## Which of the films with (100) faces has the wanted minimum direct gap

The aim is to identify, among 12 films with (100) faces, a crystal with a minimum direct gap of 2.716 eV within 0.100 eV, calculating the minimum direct gap of one candidate after another with PBE in the unnamed code.

Values of the mean nearest-neighbour distance from earlier calculations are available for all candidates and are shown below.

```
candidate         crystal structure    film  mean nearest-neighbour distance (Å)
SiGeO4(100)                    Cmmm   6.1 Å                                 1.75
Y2ScInN4(100)                I4/mmm  11.9 Å                                 2.29
TiWO5(100)                   Pmn2_1   3.8 Å                                 1.78
ZrO2(100)                    Pca2_1  13.3 Å                                 2.03
Al2BN3(100)                  Cmc2_1  13.4 Å                                 1.69
ZnCd2Se2S(100)                I-4m2   8.4 Å                                 2.48
BeCdSn2P4(100)                  I-4   5.7 Å                                 2.31
AlIn2As2N(100)                 Imm2   3.8 Å                                 2.25
LiSiNO(100)                  Pca2_1  13.1 Å                                 1.71
SnO2(100)                    rutile  12.1 Å                                 2.06
Sr2HfSnO6(100)                 I4/m   5.8 Å                                 2.10
CsRb4Ca2As3(100)             I4/mmm   5.5 Å                                 3.28
```

Earlier results for films with (100) faces point to a tendency for the minimum direct gap to be smaller when the mean nearest-neighbour distance is larger, and the search makes use of this. The search opens with AlIn2As2N(100), for which the result is 0.728 eV. As the result is too low, the search moves to a smaller mean nearest-neighbour distance and takes Al2BN3(100) (1.69 Å), which comes out at 2.866 eV. As the result is too high, the search moves to a larger mean nearest-neighbour distance and takes SiGeO4(100) (1.75 Å), which comes out at 3.089 eV. Contrary to the rule of thumb, SiGeO4(100) took the result further from the target, which shows that the mean nearest-neighbour distance does not decide the matter alone. The search goes on. Since the result lies above the target, the next candidate should have a larger mean nearest-neighbour distance. The crystal TiWO5(100), with 1.78 Å, gives 2.698 eV. This meets the target of 2.716 eV within the tolerance, so this crystal is the match, after four runs.